# TlBiS2 (R-3m) and biaxial strain in the (0001) plane: a step-by-step search for a wanted band gap

In this example we want to find the biaxial strain in the (0001) plane at which the band gap of TlBiS2 (R-3m) comes to 0.840 eV, within 0.005 eV. We answer this with calculations using HSE06@PBE in GPAW 26.7.0. For these calculations we started from crystal structures that had been relaxed with PBE. Only -0.75, 0, +0.75 and +1.5 % are available as settings for the runs, and any answer must be chosen from among them.

We begin with a first run at 0 %, which gives 0.905 eV. The value is above the target. Since one run does not show the direction, we try +0.75 % next and get 0.872 eV. A linear estimate from the last two runs points to roughly +1.48 %. The nearest setting we can use is +1.5 %, which gives 0.840 eV. That result is close enough to the target, 0.840 eV, and the search ends after three runs.